## ZrHfSe2S2 (single layer): electron affinity as controlled by biaxial strain in its plane

The aim is to find the biaxial strain in its plane at which ZrHfSe2S2 (single layer) has an electron affinity of 5.360 eV (tolerance 0.004 eV). Calculations were run with PBE in CP2K 2026.2. The available settings are limited to -1.5, -0.75, 0, +0.75 and +1.5 %.

Starting at -1.5 %, the value obtained is 5.405 eV.

The first run used a setting at one end of the available range, and its value was too high. Only settings on one side therefore remain, and the next is 0 %, which gives 5.361 eV.

As this is close enough to the target of 5.360 eV, no further runs were needed.